The aim is to find the biaxial strain in its plane at which GaHgSeS (single layer) has a density of states near the Fermi level of 0.520 states/eV per atom, within 0.008 states/eV per atom. The density of states near the Fermi level is calculated with PBE in GPAW 26.7.0. The available settings are restricted to -1, 0, +1 and +2 %.

At 0 %, the first calculation yields 0.379 states/eV per atom. Too low. A second run at +1 % is needed to see which way the value moves. It gives 0.428 states/eV per atom. A straight line through the last two runs reaches the target at about +2.9 %. The nearest available setting is +2 %, which gives 0.520 states/eV per atom. That lies within the tolerance, so no further run is needed. Total: three runs.